Looking for the pressure that gives SiGePbC (R3m) a density of 7.904 g/cm³ (within 0.050 g/cm³). Using PBEsol in Quantum ESPRESSO. Settings are limited to 0, 4, 8 and 16 GPa. Other values cannot be run.

At 0 GPa the value is 7.476 g/cm³. The result is too low. From physics, pressure raises the density. So the search goes to 4 GPa. It gives 7.786 g/cm³. Good direction. Not enough. Tried 16 GPa: 8.526 g/cm³. Between 4 GPa and 16 GPa, then. Ran 8 GPa. Result: 8.056 g/cm³. 4 GPa and 8 GPa are neighbours, and the target of 7.904 g/cm³ falls between their results. Neither is close enough. The search ends without a match. Best is 4 GPa, at 7.786 g/cm³. Linear interpolation gives about 5.7 GPa for the target.